The task is to find the share of Ga replaced by In at which the mean nearest-neighbour distance of AlGa2SbAs2 (P3m1) reaches 2.5749 Å, within 0.0060 Å. Calculations with PET-OMAD-S in UPET answer it. Only 0, 16.7, 66.7, 83.3 and 100 % can be used. Other settings are not available for runs.

At 0 %, the first calculation gives 2.4818 Å. The first run used the setting at one end of the range. Its value was too low. Only settings on one side remain. The next run uses 16.7 %. It gives 2.4950 Å. Right direction, too small a step. The search continues at 66.7 %. It gives 2.5416 Å.

The last step closed part of the gap. Going further, to 100 %, gives 2.6103 Å. A linear estimate from the last two runs points to about 83 %. The closest setting that can be used is 83.3 %. The result there is 2.5735 Å. That is close enough to 2.5749 Å. No further runs are needed.